The lattice parameter c of AlGaBiSb (R3m) and the share of Bi replaced by As that delivers it

We set out to find which share of Bi replaced by As gives AlGaBiSb (R3m) a lattice parameter c of 7.450 Å, within 0.020 Å, by calculating with PBE in VASP. The calculations can only be run at a fixed set of settings, however: 0, 33.3, 66.7 and 100 %.

We begin at 0 %, which yields 7.759 Å. The search began at an extreme setting, and the result came out too high. That leaves settings on one side only. Trying 33.3 % next gives 7.601 Å. If the last two results are joined by a straight line, the target lies at about 65 %. The nearest setting available, 66.7 %, gives 7.454 Å. This falls within the tolerance of the target, and the search ends after three runs.

The table that follows brings together every run mentioned so far, in the order in which it was made.

```
share replaced (%)  c (Å)
0                   7.759
33.3                7.601
66.7                7.454
```